We seek the thickness of a film with (10-10) faces at which the minimum direct gap of CdTe (wurtzite) equals 1.787 eV to within 0.030 eV. The calculations use PBEsol as implemented in GPAW. Runs are limited to 4, 7.9, 11.9 and 15.8 Å, and no intermediate settings are available.

We begin at 15.8 Å, which gives 1.131 eV. A value that is too low at the outermost setting leaves only one direction for the search. The next run therefore used 11.9 Å, and the value obtained was 1.247 eV. The last step went the right way but not far enough, so the next run is at 7.9 Å, further on. It gives 1.398 eV. This step went the right way without reaching the target. Continuing in the same direction to 4 Å gives 1.778 eV. This lies within the tolerance, and the search is complete after four runs in total.